**Tuning the density of Se (C2/m) by pressure**

The aim is to find the pressure at which Se (C2/m) has a density of 6.181 g/cm³, to within 0.020 g/cm³. Calculations were carried out with LDA in SIESTA 5.4.2. The setting may take the values 0, 1.5, 3, 4.5 and 6 GPa and no others.

A first calculation at 0 GPa gives a value of 5.888 g/cm³. So far the value is too low. It is known that pressure raises the density. The search therefore continues with 1.5 GPa, and the result is 6.006 g/cm³.

Moving in the same direction, the search continues at 3 GPa, as the previous step fell short. The result is 6.118 g/cm³. The last two runs, joined by a straight line, point to approximately 3.8 GPa. At 4.5 GPa, the closest available setting, the value is 6.222 g/cm³. The target of 6.181 g/cm³ lies between the results for 3 GPa and 4.5 GPa, which are neighbouring settings, but neither result falls within the tolerance. The closer of the two is 4.5 GPa, with 6.222 g/cm³. Linear interpolation between the two results places the target at about 3.9 GPa.